## Which strain along [100] under uniaxial stress gives the target band gap for SiO2 (rutile)

Using VASP with PBE, I looked for the strain along [100] under uniaxial stress at which the band gap of SiO2 (rutile) came to 4.990 eV, allowing a deviation of 0.005 eV. The calculations could only be run at -1, -0.5, 0, +0.5 and +1 %.

Starting at 0 %, I got 5.013 eV. Too high, and one point was not enough to know the direction. A second run at +1 % gave 4.969 eV. A linear estimate from the previous two points gave about +0.52 %. I ran the nearest available setting, +0.5 %, which gave 4.990 eV. The result was within the tolerance, which ended the search after three runs.